The aim here is to find the strain along [0001] under uniaxial stress that gives Y2ScAlO6 (R-3) a minimum direct gap of 7.03 eV, within 0.02 eV. I ran the calculations with PBE0 in Quantum ESPRESSO 7.5. The structures used here had already been relaxed with PBEsol. The available settings are -1.6, -0.8, 0, +0.8 and +1.6 %. No runs are possible between or beyond these values.

My first run was at 0 %. It gave 6.94 eV. The result lies below the target, but one run says nothing about the direction, so I added a run at +0.8 %. That gave 7.02 eV. Since this lies within the tolerance, no further runs were needed. The search took two runs in total.